We search for the biaxial strain in the (001) plane that brings the volume per atom of Nb (bcc) to 18.330 Å³ ± 0.020 Å³, using r2SCAN in VASP 6.6.1. Only -1, 0, +1 and +2 % can be used as settings for the runs.

A first calculation at 0 % returns 18.023 Å³. Because stretching a crystal usually gives it more volume, a value that is too low points to +1 % as the next setting. That run gives 18.182 Å³. A straight line through the last two results puts the target near +1.9 %. We run the nearest available setting, +2 %, and get 18.317 Å³. This meets the target within the tolerance, which ends the search.